For Al2SeS (P-6m2), the biaxial strain in the (0001) plane is sought at which the mean nearest-neighbour distance equals 2.397 Å to within 0.001 Å. The runs were made in VASP with PBE+D3(BJ). The choice of setting is confined to 0, +0.75, +1.5 and +2.25 %, as runs cannot be performed anywhere else.

A first run was made at 0 %, giving 2.382 Å.

The value obtained so far is too low. Since stretching a crystal usually moves its atoms apart, the next run is made with +1.5 %, which gives 2.397 Å. As the target is reached within the tolerance, the search is stopped. Two runs were made in all.